We search 11 crystals that contain indium for one with a density of states near the Fermi level of 0.337 states/eV per atom to within 0.008 states/eV per atom, computing each candidate in turn with PBE in GPAW 26.7.0.

For each candidate, the mean nearest-neighbour distance is known from earlier calculations and is listed below.

| candidate | mean nearest-neighbour distance (Å) |
|---|---|
| In3Sn2 (C2/m) | 3.316 |
| LiIn2Ir (Heusler) | 2.826 |
| Li2InAu (F-43m) | 2.833 |
| NaIn (CsCl type) | 3.276 |
| ZnIn2 (I4/mcm) | 2.928 |
| In2Cu3Ag3 (Pmm2) | 2.792 |
| ZnAlIn (P4mm) | 2.722 |
| InBP2 (R3m) | 2.136 |
| InAg5Sn2 (Pmm2) | 2.989 |
| Zn6InBi (R-3m) | 2.687 |
| NaInS (P4/mmm) | 2.705 |

For crystals that contain indium, a higher density of states near the Fermi level has mostly been found together with a larger mean nearest-neighbour distance, and the selection relies on this. The search begins with ZnIn2. Its calculated density of states near the Fermi level is 0.393 states/eV per atom. Since the value lies above the target, we choose In2Cu3Ag3, a crystal with a smaller mean nearest-neighbour distance (2.792 Å). It returns 0.336 states/eV per atom. No further candidates need to be examined, since this crystal meets the tolerance.